Screening crystals of space group C2/m by volume per atom

The search is among 10 crystals of space group C2/m. The target is a volume per atom of 23.516 Å³, within 0.500 Å³. Calculations are made singly, with PBE+D3(BJ) in VASP 6.6.1. The table below gives the known mean atomic mass of every candidate.

| candidate | mean atomic mass (u) |
|---|---|
| SrBi2O4 | 81.4 |
| HgH4C4N2Cl2 | 27.0 |
| Bi4Se3 | 153.3 |
| Li2N3 | 11.2 |
| NaInCl4 | 46.6 |
| Nb2O5 | 38.0 |
| Li2As3 | 47.7 |
| Li2P3 | 21.4 |
| TaNbSe2S2 | 82.7 |
| TiPtS4 | 61.9 |

Earlier results are available for crystals of space group C2/m. They show that those with a higher mean atomic mass mostly have a larger volume per atom, and the candidates are chosen accordingly.

The search begins with Li2N3. It gives 8.756 Å³. Too low a value is found. Next comes SrBi2O4, whose mean atomic mass is higher, at 81.4 u. The result is 18.035 Å³. The value is too low. The next candidate, TaNbSe2S2, has a higher mean atomic mass (82.7 u). For it, 20.335 Å³ is obtained. This is too low. So a crystal with a higher mean atomic mass is taken next: Bi4Se3, with 153.3 u. It gives 29.808 Å³. Among the untried candidates, none has a mean atomic mass between 82.7 u and 153.3 u. This interval is where the wanted crystal is expected, given the results so far and the search rule. The search is therefore ended without a hit. The closest value was 20.335 Å³, for TaNbSe2S2.